# Tuning the density of MnBiS2Cl (C2/m) by biaxial strain in the (001) plane

At which biaxial strain in the (001) plane does the density of MnBiS2Cl (C2/m) reach 5.08 g/cm³, within 0.01 g/cm³? This was determined by SevenNet-0 calculations in SevenNet 0.13.0. Calculations are available only at 0, +1, +2 and +3 %.

Starting at 0 %, the calculation returns 5.28 g/cm³. So far the value is too high. It is known that stretching a crystal usually lowers its density. The search therefore continues with +2 %, and the result is 5.15 g/cm³. The last two runs, joined by a straight line, point to approximately +3.1 %. At +3 %, the closest available setting, the value is 5.08 g/cm³. As this lies within the tolerance around the target value, 5.08 g/cm³, the search stops here after three runs.

The runs described above are listed below in the order in which they were carried out.

| strain (%) | density (g/cm³) |
|---|---|
| 0 | 5.28 |
| 2 | 5.15 |
| 3 | 5.08 |